Finding the biaxial strain in the (001) plane that gives ZrNbPb2O6 (P4/mmm) a set density

We want the biaxial strain in the (001) plane at which the density of ZrNbPb2O6 (P4/mmm) reaches 8.331 g/cm³, within 0.030 g/cm³. PET-MAD-S 1.6 calculations in UPET 0.3.1 answer this. We can run the calculation only at -4.5, -3, -1.5 and 0 %.

We begin with -3 %. This gives 8.696 g/cm³.

Here stretching a crystal usually lowers its density. Our result is too high, so 0 % is the sensible next step. It yields 8.350 g/cm³.

This is close enough. We end the search here.